To find which of 11 crystals of space group R-3c has a density of 3.895 g/cm³ within 0.200 g/cm³, calculations with PET-OMAD-S in UPET were carried out candidate by candidate. For all candidates, the mean atomic mass is known in advance, as listed below.

| candidate | mean atomic mass (u) |
|---|---|
| GaF3 | 31.68 |
| Y2O3 | 45.16 |
| In2O3 | 55.53 |
| In5Cl9 | 63.80 |
| Pd2PtBi3 | 172.48 |
| Al2O3 | 20.39 |
| InF3 | 42.95 |
| LiNbO3 | 29.57 |
| LaGaSe3 | 89.11 |
| AlH3 | 7.50 |
| AlF3 | 20.99 |

In the search, use was made of the tendency, seen in earlier results for crystals of space group R-3c, of a higher mean atomic mass to go mostly with a higher density. The first candidate is LiNbO3, whose density was calculated as 4.639 g/cm³. Too high a result led to the choice of a crystal with a lower mean atomic mass, namely Al2O3 (20.39 u), which yielded 3.950 g/cm³. This crystal is thus the one that was looked for, and no further candidates were calculated.